I go through 11 crystals that contain gallium one by one, calculating the effective hole mass with PW91 in VASP, until one is within 0.040 mₑ of 0.865 mₑ.

Earlier calculations give the following band gap for the candidates:

```
candidate          band gap (eV)
AlGa3SbP3 (Pmm2)           0.471
AlGaS3 (R3c)               1.413
GaAlN2 (P-4m2)             2.678
Ga2InAsP2 (P3m1)           0.370
Sc2AlGaO6 (P-6m2)          3.025
AlGa2As3 (I-4m2)           0.628
AlGa2P2N (Imm2)            0.377
GaP (zinc blende)          1.566
Sc2GaInO6 (R3)             3.084
GaN (zinc blende)          1.560
AlGa2InS6 (R3)             0.702
```

My choice follows earlier results for crystals that contain gallium, in which a larger band gap mostly came with a larger effective hole mass.

For AlGa2As3, the first candidate, the effective hole mass is 0.104 mₑ. Since the value is too low, I pick GaAlN2, whose band gap is larger at 2.678 eV. Result: 0.524 mₑ. Too low, so next a crystal with a larger band gap: Sc2GaInO6, at 3.084 eV. It gives 1.814 mₑ. The linear estimate from the last two results is a band gap of roughly 2.785 eV. The closest remaining candidate is Sc2AlGaO6, at 3.025 eV. Result: 1.214 mₑ. No match found. I made four runs in total. The data so far and the search rule suggest the crystal should have a band gap from 2.678 eV to 3.025 eV, but every candidate left untried falls outside that range. The closest was GaAlN2 (0.524 mₑ).